**Mean nearest-neighbour distance of AlP (zinc blende) as a function of share of P replaced by As**

Calculations with PBE in VASP 6.6.1 are used to find the share of P replaced by As at which the mean nearest-neighbour distance of AlP (zinc blende) comes to 2.4202 Å, allowing a deviation of 0.0050 Å. The available settings are restricted to 0, 25, 50, 75 and 100 %, and no intermediate values can be computed.

The first run, at 25 %, gives 2.4009 Å. The result lies below the target. To establish which way to move, a second run is made at 0 %, yielding 2.3839 Å. According to a straight line through the last two points, the target lies at about 53 %. Of the available settings, 50 % is nearest. It yields 2.4177 Å. The deviation from the target is within the tolerance, and the search ends here.